The aim is to find, among 11 crystals that contain sodium, one with a formation energy of −2.53 eV/atom, within 0.09 eV/atom. Candidates are calculated one by one with r2SCAN in VASP.

Each candidate's volume per atom is already known from earlier calculations, as listed below.

```
candidate           volume per atom (Å³)
NaSn2BiO6 (P4/mmm)                13.119
Na2AuSn (F-43m)                   21.104
NaSrP (P4/nmm)                    32.805
NaCaBO3 (C2/c)                    12.204
NaCdSb (P4/nmm)                   27.497
NaBiO2 (I4_1/amd)                 14.683
NaSc2FeO6 (R-3)                   11.433
NaAuTe4 (P2/c)                    33.469
Na4PbO3 (Cc)                      17.067
Na2CO3 (P6_3/mmc)                 11.975
Na2PtC2 (P-3m1)                   18.023
```

Earlier results for crystals that contain sodium show that those with a larger volume per atom mostly have a higher formation energy. This guides the choice of candidate.

The first candidate is NaAuTe4, with a formation energy of −0.33 eV/atom. The last result is too high. A smaller volume per atom points to NaSn2BiO6 (13.119 Å³), which gives −1.62 eV/atom. Above the target. Na2CO3 has a smaller volume per atom, 11.975 Å³, and gives −1.88 eV/atom. Since the value is too high, NaSc2FeO6 is tried next for its smaller volume per atom of 11.433 Å³. It gives −2.56 eV/atom. That matches −2.53 eV/atom within the tolerance. The search stops after four runs.